Finding a specified volume per atom among crystals of four elements

Among 11 crystals of four elements, we seek one whose volume per atom equals 21.625 Å³ within 0.700 Å³. The volume per atom is computed with optB88-vdW in CP2K, for a single candidate per run.

The following table gives the known mean atomic mass of the candidates.

| candidate | mean atomic mass (u) |
|---|---|
| ZnPtTeSe (P4/mmm) | 117 |
| HfSiGeN4 (Cm) | 48 |
| Ta3Nb2Si4C (Imm2) | 85 |
| Zn2Ru4GeSn (P4/mmm) | 91 |
| YScAlN3 (Imm2) | 34 |
| WSnSe2S2 (P3m1) | 87 |
| CdSnAsP (Cc) | 84 |
| TiSnSeS3 (P3m1) | 57 |
| HfTi2CN2 (I4/mmm) | 52 |
| WMoSi3Ge (Cm) | 73 |
| Bi3SbTe4S2 (Cm) | 132 |

Previous results for crystals of four elements suggest a rule we can use here: a higher mean atomic mass mostly comes with a larger volume per atom. We pick candidates accordingly.

1. We start with HfSiGeN4 and obtain a volume per atom of 11.095 Å³.
2. That is too low, so a crystal with a higher mean atomic mass is next: Zn2Ru4GeSn, with a mean atomic mass of 91 u. It gives 14.868 Å³.
3. Since we are below the target, we move to a higher mean atomic mass. ZnPtTeSe, at 117 u, gives 21.347 Å³.

This value matches the target of 21.625 Å³, so the crystal is the one sought, and we stop here.